The task is to find an effective electron mass of 0.227 mₑ, within 0.050 mₑ, among 13 crystals of space group I4/mmm. Candidates are calculated one at a time using PBE in CP2K.

The table lists the minimum direct gap for each candidate, taken from earlier calculations.

```
candidate  minimum direct gap (eV)
YSc2GaN4                      0.54
SrPb2F6                       4.53
Li2PdH4                       1.98
Sc2SeO2                       1.96
Lu2MgO4                       3.27
RbAgS                         1.94
Sr3Hf2O7                      3.99
Sr4Sb2O                       1.14
Na2HgO2                       1.83
Na2HgSe2                      1.32
CdPb2F6                       4.04
Zr2Pb3S7                      1.13
YSc2InN4                      0.69
```

The choice is guided by earlier results for crystals of space group I4/mmm: where the minimum direct gap is larger, the effective electron mass is mostly larger as well.

1. The first result, for Sr3Hf2O7, is 0.509 mₑ.
2. This is too high, so the next candidate has a smaller minimum direct gap: Lu2MgO4, with 3.27 eV. It gives 0.333 mₑ.
3. Since the value is above the target, we turn to Li2PdH4, with a smaller minimum direct gap of 1.98 eV. It returns 0.350 mₑ.
4. Against the rule of thumb, Li2PdH4 took the value further from the target. The minimum direct gap alone does not decide the outcome, and we go on. To bring the value down, the next candidate has a smaller minimum direct gap. This is Na2HgO2 at 1.83 eV, giving 0.533 mₑ.
5. Na2HgO2 did not follow the expected trend: its result lies further from the target. Other factors besides the minimum direct gap matter, and the search continues. Since the value is above the target, we turn to Na2HgSe2, with a smaller minimum direct gap of 1.32 eV. It returns 0.260 mₑ.

The result is close enough to 0.227 mₑ, and this crystal completes the search.